For In4Sb3N (P-43m), we searched for the share of In replaced by Al at which the density equals 4.769 g/cm³ to within 0.070 g/cm³, using PBE as implemented in Quantum ESPRESSO. Runs could be performed only at 0, 25, 50, 75 and 100 %.

We started at 0 %, which gives 5.775 g/cm³. Because the first run was made at an extreme setting and its value came out too high, the search can move in one direction only. With 25 %, the result is 5.511 g/cm³. A straight line through the last two runs reaches the target at about 95 %. The nearest available setting is 100 %, which gives 4.298 g/cm³. Fitting a straight line to the last two points gives an estimate of about 71 %. The next run is at the nearest available setting, 75 %, and gives 4.757 g/cm³. With this, the target of 4.769 g/cm³ is met within the tolerance, and the search is finished after four runs.